## Searching crystals of two elements for a target volume per atom

The task is to find which of 11 crystals of two elements has a volume per atom of 8.82 Å³, within 0.60 Å³. The volume per atom is calculated for one candidate at a time, with PBE in VASP. The mean atomic mass of every candidate is already known. It is listed below.

| candidate | structure | mean atomic mass (u) |
|---|---|---|
| VI | CsCl type | 89 |
| Si6As | P6/mmm | 35 |
| Al3N2 | Pm-3m | 22 |
| LaB | rock salt | 75 |
| B5C2 | F-43m | 11 |
| Al3H2 | C2/m | 17 |
| SiPb | rock salt | 118 |
| As2Se | P4/mmm | 76 |
| InP | I4mm | 73 |
| Ru3B2 | C2 | 65 |
| Pd4B | Pmm2 | 87 |

Earlier results for crystals of two elements show a trend. Those with a higher mean atomic mass mostly have a larger volume per atom. This guides the choice. The rule applies only to crystals of two elements.

A first calculation for Ru3B2 gives 11.12 Å³.

That is too high. The next candidate has a lower mean atomic mass. It is Si6As, with a mean atomic mass of 35 u. It gives 19.67 Å³.

Against the rule of thumb, Si6As moved the value away from the target. The mean atomic mass does not settle everything. The search carries on. To lower the result, a candidate with a lower mean atomic mass is selected, namely B5C2 (11 u). It yields 8.66 Å³.

This is the crystal sought. The search is complete.